At what pressure does the Debye temperature of BaSnO3 (cubic perovskite) come to 542.66 K, within 3.00 K? Calculations with PBEsol in Quantum ESPRESSO answer this. The available settings are limited to 0, 5, 10 and 20 GPa.

Starting at 0 GPa, the result is 503.06 K.

The value from the first run, made at one end of the range of settings, is too low. The remaining candidates all lie on one side of it. Taking 10 GPa next, we get 541.16 K. This is close enough to the target, and no further runs are needed.